### Finding the strain along a shortest lattice vector under uniaxial stress at which PtSnS4 (single layer) reaches a target minimum direct gap

Calculations with PBEsol in CP2K are used to find the strain along a shortest lattice vector under uniaxial stress at which the minimum direct gap of PtSnS4 (single layer) equals 1.70 eV to within 0.01 eV. Only the settings 0, +1, +2 and +3 % were available for the runs.

With 0 % as the first setting, the result is 1.76 eV.

A value that is too high at an end of the range leaves just one direction to go. So the search moves to +2 %. This run gives 1.70 eV.

This is within the tolerance, so the search ends here.